Below, 13 crystals that contain oxygen are examined one at a time until one has a mean nearest-neighbour distance within 0.020 Å of 1.848 Å. Each mean nearest-neighbour distance is calculated with PBEsol in VASP. The table below gives the mean atomic mass of every candidate, which is known beforehand.

```
candidate,mean atomic mass (u)
K2CO3 (P2_1/c),23.03
HfTiO4 (P-3m1),48.39
PdGeO2 (R-3m),52.76
HfAl4Si2GeO14 (Cm),29.05
KNaTa2O6 (Pmm2),52.00
SrLa2ZrO6 (P2_1/c),55.27
BaCaZrHfO6 (Pmmm),54.31
LuGaO3 (R-3c),58.54
Ca2NiMoO6 (Fm-3m),33.08
ZrSiO4 (P2_12_12),30.55
MnAgO2 (R-3m),48.70
NbAlO4 (Pmn2_1),30.65
YInNi2O6 (R3),41.71
```

In earlier results for crystals that contain oxygen, the mean nearest-neighbour distance was mostly larger when the mean atomic mass was higher. The next candidate is chosen with this in mind.

1. The search begins with LuGaO3, and the result is 2.003 Å.
2. Since the result exceeds the target, the next choice is HfTiO4, whose mean atomic mass of 48.39 u is lower. It yields 1.841 Å.

HfTiO4 meets the target with 1.841 Å. The search took two runs.